## Candidates among crystals of two elements with a prescribed Young's modulus

A crystal with a Young's modulus of 121.7 GPa, to within 10.0 GPa, is to be found among 9 crystals of two elements. Each candidate is calculated in turn with optB88-vdW in SIESTA.

The following table lists the candidates together with their formation energy, taken from earlier calculations.

| candidate | structure | formation energy (eV/atom) |
|---|---|---|
| AlCo3 | Cu3Au type | -0.1882 |
| TiN | rock salt | -2.1910 |
| CdS | wurtzite | -0.8045 |
| HfN | rock salt | -2.1334 |
| TiPd3 | Cu3Au type | -0.6507 |
| IrO2 | Pa-3 | -1.1238 |
| PtSe2 | CdI2 type | -0.3274 |
| LaAg | CsCl type | -0.2790 |
| YS | rock salt | -2.3557 |

In the earlier results for crystals of two elements, the Young's modulus was mostly lower for crystals whose formation energy is higher. This trend guided the order in which candidates were examined. HfN is calculated first. A Young's modulus of 388.8 GPa is obtained. A crystal with a higher formation energy is required, as the last value is too high. TiPd3, whose formation energy is -0.6507 eV/atom, yields 225.2 GPa. With the result too high, AlCo3 is taken next, as its formation energy of -0.1882 eV/atom is higher. It gives 115.4 GPa. The target of 121.7 GPa is matched within the tolerance by this crystal, and the search was closed after three runs.